To determine at which biaxial strain in the (0001) plane the volume per atom of Ag3AuI4 (P3m1) comes to 30.073 Å³ (within 0.030 Å³), we performed a series of PBE+D3(BJ) calculations with VASP 6.6.1. Runs can be carried out only at -1.5, -1, -0.5 and 0 %, with no intermediate settings.

At 0 %, the initial run returns 30.690 Å³. It is known that stretching a crystal usually gives it more volume. As the value reached so far is too high, the search moves to the side this points to, where -0.5 % gives 30.490 Å³. A straight line through the last two runs reaches the target at about -1.54 %. The nearest available setting is -1.5 %, which gives 30.088 Å³. The result lies close enough to 30.073 Å³ to fall within the tolerance, and no further runs are needed.